# In search of the right pressure: the volume per atom of AlIn6Sb4P3 (R3m)

My question here is simple: what pressure brings the volume per atom of AlIn6Sb4P3 (R3m) to 30.35 Å³, give or take 0.06 Å³? To find out, I ran PET-OMat-S calculations in UPET. I could only run the calculations at 0, 0.5, 1 and 1.5 GPa, so the answer has to come from those settings.

The first calculation, at 0 GPa, comes out at 31.17 Å³. So far the value was too high. It is well established that pressure lowers the volume per atom, so the next setting to try was 0.5 GPa, and it gave 30.83 Å³.

Drawing a straight line through the last two results, I expect the target near 1.21 GPa. I ran the closest available setting, 1 GPa, and got 30.51 Å³. Right direction, not far enough. The next run, at 1.5 GPa, gives 30.21 Å³. Neither 1 GPa nor 1.5 GPa comes close enough, even though these neighbouring settings bracket the target of 30.35 Å³. Of the two, 1.5 GPa gets nearer, with 30.21 Å³. Drawing a straight line between their results, I estimate the target would be reached at about 1.27 GPa.

Here is the full record of those runs, in the order they were made.

| pressure (GPa) | volume per atom (Å³) |
|---|---|
| 0 | 31.17 |
| 0.5 | 30.83 |
| 1 | 30.51 |
| 1.5 | 30.21 |